The volume per atom of TiPd3 (Cu3Au type) as a function of strain along [001] under uniaxial stress

Goal: a volume per atom of 14.42 Å³ for TiPd3 (Cu3Au type), within 0.01 Å³, by choice of strain along [001] under uniaxial stress. The runs are done with PBEsol in the unnamed code. Only the settings -1.6, -0.8, 0, +0.8 and +1.6 % are available for runs.

The search begins at 0 %, with a result of 14.46 Å³. The value so far is too high. Since stretching a crystal usually gives it more volume, the next run uses −1.6 %. It gives 14.39 Å³. A straight line through the last two points hits the target at about −0.91 %. At −0.8 %, the closest available, we obtain 14.43 Å³. The result lies within the tolerance, and the target of 14.42 Å³ is met after three runs.